Among 10 crystals of four elements, one with an effective hole mass of 0.479 mₑ, to within 0.060 mₑ, is sought. Each candidate is calculated in turn with PBEsol in the unnamed plane-wave code. The table lists the band gap of each candidate from earlier calculations.

\begin{tabular}{lrr}
\hline
candidate & structure & band gap (eV) \\
\hline
Ti4Pd3PtGe4 & P-43m & 0.661 \\
Zr2CoAuSn2 & R3m & 0.852 \\
CsRbPb2Cl6 & Pmn2\_1 & 3.143 \\
LaLuAl2O6 & P4/nbm & 3.432 \\
TaNbBi2O8 & P2 & 2.388 \\
LaAl2BiO6 & P-3m1 & 2.132 \\
MgZnGe2As4 & I-4 & 0.312 \\
NaLiGa2Se4 & C222\_1 & 1.892 \\
InCu2BSe4 & I-4 & 0.569 \\
Zn2Cd3Sn3O8 & C2 & 0.749 \\
\hline
\end{tabular}

Earlier results for crystals of four elements show that those with a larger band gap mostly have a larger effective hole mass. This trend guided the choice of candidates.

A first calculation for MgZnGe2As4 yields 0.070 mₑ.

The target lies above this value, so Zr2CoAuSn2, at a larger band gap of 0.852 eV, is calculated next: 0.509 mₑ.

This is the crystal sought. The search took two runs.